The aim was to find the share of Si replaced by Ge at which ZrHfSi2O8 (I-4m2) has a lattice parameter a of 6.723 Å, to within 0.005 Å, using SevenNet-0 calculations in SevenNet 0.13.0. The available runs are restricted to 0, 25, 50, 75 and 100 %, and intermediate settings were not computed.

We started at 100 %, which gives 6.773 Å. With the first run at an extreme setting giving too high a value, there was only one way to go, and 75 % was run next, giving 6.749 Å. The last two runs, joined by a straight line, suggest roughly 48 %, and the nearest setting we could use, 50 %, yields 6.726 Å. This is within the tolerance, which ends the search after three runs.